Share of As replaced by Bi and the lattice parameter a of CsAsF6 (R-3)

The search described here concerns the share of As replaced by Bi at which the lattice parameter a of CsAsF6 (R-3) attains 7.70 Å, allowing a deviation of 0.02 Å. It relies on calculations with r2SCAN, run in VASP 6.6.1. The set of permitted settings comprises 0, 33.3, 66.7 and 100 % and nothing beyond these.

An initial calculation at 0 % yields 7.66 Å. The search began at the edge of the range of settings, where the computed value proved too low. All remaining candidates lie on a single side, and among them 33.3 % is examined next, with a result of 7.77 Å. Although the results for the adjacent settings 0 % and 33.3 % enclose the target of 7.70 Å, both lie outside the tolerance. Of the two, 0 % gives the closer value, 7.66 Å. On a linear interpolation the target would be reached at about 12 %.